### The band gap across crystals that contain selenium: a search for one value

We search 9 crystals that contain selenium for a band gap of 1.76 eV, within 0.04 eV, calculating one candidate at a time with HSE06 in VASP. Before these calculations, we relax the crystal structures with PBE. We already know the mean atomic mass of every candidate, as the table shows.

```
candidate     structure  mean atomic mass (u)
Zn3HgSeS3          P3m1                  71.5
PbSe           wurtzite                 143.1
CdSnSe2            P3m1                  97.3
MnSe          NiAs type                  67.0
Ge2Pb2Te2SeS       Pmm2                 115.7
Mg3CdSeS3          Amm2                  45.1
Pb3Te2Se           P3m1                 159.3
BiSb3Te4Se2          Pm                 124.3
NaLiSe2        P6_3/mmc                  47.0
```

The choice follows a trend seen in earlier results for crystals that contain selenium. Those with a higher mean atomic mass mostly have a smaller band gap.

We begin the search with Pb3Te2Se and obtain 1.08 eV.

The value is too low. Next comes Ge2Pb2Te2SeS, whose mean atomic mass of 115.7 u is lower, and it gives 0.71 eV.

The result for Ge2Pb2Te2SeS moves away from the target, against the rule of thumb, so the mean atomic mass does not decide everything. Since the value lies below the target, we move to a lower mean atomic mass and take Mg3CdSeS3, at 45.1 u. It yields 2.89 eV.

Joining the last two results with a straight line, we expect the target near a mean atomic mass of 81.7 u. The nearest candidate left is Zn3HgSeS3, with 71.5 u. It yields 1.79 eV.

The result lies within the tolerance of the target, which makes this the crystal we seek.